**Adjustment of biaxial strain in the (110) plane to set the volume per atom of Mo3Si (Pm-3n)**

The aim was to find the biaxial strain in the (110) plane at which the volume per atom of Mo3Si (Pm-3n) reached 14.20 Å³, within 0.02 Å³. This was answered with PBEsol calculations in VASP. No runs were possible between or beyond the listed settings, which were -3, -2, -1 and 0 %.

A first run at 0 % gave 14.37 Å³.

With the value so far too high, the search moved to the side indicated by the physics, because stretching a crystal usually gives it more volume. The run at -1 % gave 14.21 Å³.

The result fell within the tolerance, and no further runs were needed.